The aim is to find which of 13 crystals of space group Pmma has a density of 5.394 g/cm³ within 0.400 g/cm³. Calculations with PET-OMAD-S in UPET 0.3.1 treat the candidates one after the other.

The following table gives the known mean atomic mass of each candidate.

```
candidate   mean atomic mass (u)
GeSn                          96
AgW                          146
ScTi                          46
NbAg                         100
NbRh                          98
IrW                          188
ZrTiO4                        34
ZrTaN2                        75
Li2BiSbTe4                   107
HfSnS4                        71
Pt2SiGe                      123
Ta2CN                         97
YTaO4                         56
```

In earlier results for crystals of space group Pmma, crystals with a higher mean atomic mass mostly show a higher density. The search relies on this trend.

1. We start with NbRh and obtain a density of 10.565 g/cm³.
2. The value exceeds the target. We therefore choose YTaO4, whose mean atomic mass is lower at 56 u, and obtain 4.208 g/cm³.
3. From a straight line through the two most recent results, the target corresponds to a mean atomic mass of about 64 u. The closest remaining crystal is HfSnS4 (71 u), with a result of 4.775 g/cm³.
4. A straight line through the last two results puts the target at a mean atomic mass of about 87 u. Of the remaining candidates, GeSn comes closest (96 u) and gives 5.563 g/cm³.

The value matches the target of 5.394 g/cm³ within the tolerance, so this crystal ends the search after four runs.